At which pressure does the lattice parameter c of Sn3PbS4 (R-3m) reach 39.7867 Å? A deviation of 0.0600 Å is allowed. The runs use PBE in VASP. The settings at which a calculation may be performed are restricted to 0, 1.5, 3, 4.5 and 6 GPa.

At 1.5 GPa, the first run yields 40.4289 Å. So far the result was too high. It is known that pressure usually shortens the lattice parameters. That pointed to 4.5 GPa as the next setting. The run gave 39.8254 Å. The target is 39.7867 Å, and this is within the tolerance. We stop here.